The search covers 9 crystals that contain beryllium. Goal: a density of 9.2 g/cm³, within 0.4 g/cm³. Each candidate is run separately with PBE in VASP 6.6.1.

Known in advance, the mean atomic mass of each candidate is listed below:

| candidate | mean atomic mass (u) |
|---|---|
| ZnBe2Se3 (P6_3/mmc) | 53.4 |
| Be3AgRh4 (P-6m2) | 68.3 |
| Be2Pd (P6/mmm) | 41.5 |
| Be2Pt (I4_1/amd) | 71.0 |
| LiBe4 (P-6m2) | 8.6 |
| Be2Se3 (P-6m2) | 51.0 |
| NaBe5H (P6/mmm) | 9.9 |
| Be3C2 (R-3c) | 10.2 |
| BePt (rock salt) | 102.0 |

Among crystals that contain beryllium, those with a higher mean atomic mass mostly have a higher density, according to earlier results. The choice follows that.

First up: NaBe5H. Result: 0.8 g/cm³. Below target, so Be2Pt is chosen for its higher mean atomic mass of 71.0 u. It yields 10.6 g/cm³. A straight line through the last two results puts the target at a mean atomic mass of about 62.3 u. Closest among those left is Be3AgRh4 (68.3 u), which gives 9.1 g/cm³. That matches 9.2 g/cm³ within the tolerance, so this is the crystal.